Here is the question. At which biaxial strain in the (0001) plane does the effective hole mass of WMoS4 (P-6m2) reach 0.837 mₑ, within 0.010 mₑ? We answer it with optB88-vdW calculations in CP2K. The geometries were fixed in advance. They had been relaxed with PBE+D3(BJ). Nothing between the listed points is computed. The available settings are -3, -1.5, 0, +1.5 and +3 %.

The first run is at +3 %. It gives 0.578 mₑ. At the extreme setting used first, the computed value is too low. The remaining settings lie on a single side, and +1.5 % is taken next. It gives 0.621 mₑ. We moved toward the target but stopped short. The next run is at 0 %, further on. That gives 0.677 mₑ. From a straight line through the last two runs, the target sits at roughly −4.3 %. Running at −3 %, the closest option, gives 0.842 mₑ. This meets the target 0.837 mₑ within the tolerance. No more runs are needed.